Finding the strain along [001] under uniaxial stress at which Ta3NbC4 (Pmm2) reaches a target volume per atom

The question is at which strain along [001] under uniaxial stress the volume per atom of Ta3NbC4 (Pmm2) reaches 11.70 Å³, within 0.01 Å³. We answer it with PBE calculations in VASP. The available runs are at 0, +0.5, +1 and +1.5 % only.

The first run, at 0 %, gives 11.63 Å³.
So far the result is too low. The physics helps here: stretching a crystal usually gives it more volume. Following that, we run +1 % and obtain 11.70 Å³.
This is close enough to 11.70 Å³, within the tolerance. The search ends after two runs.